# Which of the sheets that contain tin has the wanted energy above the bulk

The search covers 10 sheets that contain tin, looking for an energy above the bulk of 0.48 J/m² give or take 0.01 J/m². Each candidate is calculated in turn, with r2SCAN+D3(BJ) in the unnamed code.

Earlier calculations give the layer spacing of each candidate, as listed below.

| candidate | form | layer spacing (Å) |
|---|---|---|
| HfSn3S8 | 2 layers | 5.96 |
| SnF4 | 3 layers | 3.89 |
| PtSn2Se2S4 | 2 layers | 5.90 |
| VSnS4 | 2 layers | 5.70 |
| Sn2SeS3 | 4 layers | 6.05 |
| GeSn2Se5S | 2 layers | 6.19 |
| NbSnS4 | 4 layers | 5.77 |
| GeSnS4 | 2 layers | 5.56 |
| MgSn5O6 | 2 layers | 4.85 |
| Pt2Sn3S10 | 2 layers | 5.80 |

For sheets that contain tin, earlier results link a larger layer spacing with a lower energy above the bulk in most cases. That trend steers the choice of candidate. Starting with Pt2Sn3S10, the result is 0.33 J/m². Below the target, so the search moves to a smaller layer spacing. SnF4, with 3.89 Å, gives 0.48 J/m². Having found the crystal that meets the target, the search stops after two runs.